**Selecting, from crystals of space group P6_3/mmc, a crystal of given transverse speed of sound**

Which of 8 crystals of space group P6_3/mmc has a transverse speed of sound of 3.1 km/s, within a tolerance of 0.1 km/s? To answer this, the transverse speed of sound of individual candidates is calculated in turn with MACE-MPA-0 in MACE 0.3.16.

Previous calculations have established the volume per atom of each candidate. The table below presents these values.

```
candidate,volume per atom (Å³)
La2MgPb,31.752
LiGaC,12.883
LaLuO3,16.204
InPb2N,24.422
Zn4AlGaO7,11.406
SrInSn,31.289
Zn2AlInO5,11.872
GdCdHg,25.043
```

As earlier results for crystals of space group P6_3/mmc show, those with a larger volume per atom mostly have a lower transverse speed of sound, and this relationship informs the order in which candidates are examined. As the first candidate, InPb2N is calculated, yielding a transverse speed of sound of 1.1 km/s. The result is below the target, which points to a crystal with a smaller volume per atom. For Zn4AlGaO7, with a volume per atom of 11.406 Å³, the value obtained is 3.1 km/s. The result matches the target of 3.1 km/s within the tolerance, so this crystal is identified as the one sought.